A target minimum direct gap among crystals that contain aluminium

We search 12 crystals that contain aluminium for a minimum direct gap of 5.650 eV, with a tolerance of 0.200 eV. Candidates are calculated one by one using PBE0@PBE in GPAW. All structures had been relaxed beforehand with PBEsol.

Below, the candidates are listed with their known mean atomic mass.

| candidate | structure | mean atomic mass (u) |
|---|---|---|
| Y2AlGaN4 | P3m1 | 41 |
| Al2Ga3InP6 | P-4m2 | 47 |
| AlB3N4 | P-43m | 14 |
| GaAlSb2 | P-4m2 | 85 |
| TaAlPb2O6 | P4/mmm | 72 |
| Al2GaF9 | P4/mmm | 25 |
| Al4N3F3 | C2 | 21 |
| Al5InN6 | C2/m | 28 |
| Al3AsP2 | P3m1 | 36 |
| InAlN2 | R-3m | 42 |
| Al2SbAs | R3m | 63 |
| BaAlGaCl2O3 | P-62c | 44 |

Earlier results for crystals that contain aluminium suggest a rule. Those with a higher mean atomic mass mostly show a smaller minimum direct gap, and this steers the choice.

The first candidate is GaAlSb2. Its minimum direct gap comes out as 1.792 eV. The result falls short of the target. We pick a crystal with a lower mean atomic mass, InAlN2 at 42 u, and obtain 4.158 eV. Drawing a straight line through the last two results gives a mean atomic mass of about 15 u for the target. Next, then, is AlB3N4 (14 u), with 5.633 eV. This is the crystal the search was looking for.